**Finding the strain along [010] under uniaxial stress that gives ZrTiO4 (Cmmm) a chosen density**

Suppose we need the density of ZrTiO4 (Cmmm) to be 4.76 g/cm³, within 0.01 g/cm³. We find the strain along [010] under uniaxial stress that achieves this by calculating with rigid-ion Morse in LAMMPS at one setting after another. The calculations can only be run at the following settings: 0, +0.75, +1.5 and +2.25 %.

We begin at 0 % and obtain 4.84 g/cm³. The result so far is too high. Since stretching a crystal usually lowers its density, the next setting should lie on the side that corrects this, so we ran +1.5 %, which gave 4.79 g/cm³. A straight line through the last two runs reaches the target at about +2.40 %. The nearest available setting is +2.25 %, which gives 4.76 g/cm³. This result meets the target within the tolerance, so we stopped the search at this point.